The aim is to find, among 9 crystals of two elements, one whose mean nearest-neighbour distance is 2.171 Å to within 0.040 Å. Each candidate is calculated in turn with PBEsol, using VASP.

The following table gives the known mean atomic mass of each candidate.

| candidate | mean atomic mass (u) |
|---|---|
| RuMo (R-3m) | 98.51 |
| ScP (P6_3/mmc) | 37.97 |
| Ni3N4 (Fd-3m) | 33.16 |
| InNi (CsCl type) | 86.76 |
| MgSe (NiAs type) | 51.64 |
| CoTe2 (Pnnm) | 104.71 |
| YTe (WC type) | 108.25 |
| NiSi (Pmmn) | 43.39 |
| In2Pb (antifluorite) | 145.61 |

Among crystals of two elements, a higher mean atomic mass has mostly gone with a larger mean nearest-neighbour distance in earlier results. We use that to guide the choice. The search begins with Ni3N4. Its mean nearest-neighbour distance is 1.841 Å. Too low a value calls for a higher mean atomic mass. The candidate MgSe, with 51.64 u, is calculated next and gives 2.728 Å. From a straight line through the last two results, the target lies at a mean atomic mass of about 40.04 u. The best match left is ScP, with 37.97 u, and it gives 2.581 Å. We are closing this search with no hit. Judging by the results so far and the rule we searched by, the mean atomic mass of the wanted crystal should lie between 33.16 u and 37.97 u. None of the untried candidates has a mean atomic mass in that interval. The closest was Ni3N4, with 1.841 Å.